Which share of Ir replaced by Pd gives Co3Ir (P-6m2) a net spin moment per atom of 1.247 μB, to within 0.006 μB? PBEsol runs in the unnamed plane-wave code settle this. Only the settings 0, 25, 50, 75 and 100 % are available for runs.

Starting at 50 %, the result is 1.296 μB. The result exceeds the target. A second run, at 75 %, shows the direction and gives 1.342 μB. A straight line through the last two runs reaches the target at about 23 %. The nearest available setting is 25 %, which gives 1.246 μB. The result is close enough to 1.247 μB, and the search is complete after three runs.